# A screen of films that contain oxygen for a given ionisation energy

The question here is which of the 10 films that contain oxygen comes to an ionisation energy of 5.123 eV, to within 0.100 eV. Calculations are done one candidate at a time, with r2SCAN in the unnamed plane-wave code.

The table below lists the band gap of each candidate, taken from earlier calculations.

```
candidate       crystal structure    film  band gap (eV)
MgZnO2(010)                Pmc2_1  16.8 Å           2.17
Nb2O5(010)                   Pmmn   6.4 Å           2.35
CaZnO2(11-20)                R-3m   6.4 Å           1.98
SrTa2O6(11-20)              P-31m  10.6 Å           4.69
MgCd2O3(11-20)               P3m1   3.5 Å           2.14
KLaTiO4(100)               P4/nmm   5.7 Å           2.76
LaClO(100)                 P4/nmm  10.3 Å           4.52
Sr2FeO3(010)                 Immm   7.6 Å           0.51
In2WO6(001)              P4_2/mnm   9.6 Å           2.05
SnSiO4(110)                C222_1  15.3 Å           3.27
```

Among films that contain oxygen, a larger band gap has mostly gone with a higher ionisation energy in earlier results. The search used this as a guide.

1. Starting with MgCd2O3(11-20), the calculated ionisation energy is 5.707 eV.
2. As the result exceeds the target, the next candidate has a smaller band gap. In2WO6(001) (2.05 eV) yields 5.160 eV.

This crystal meets the target within the tolerance, and the search finished after two runs.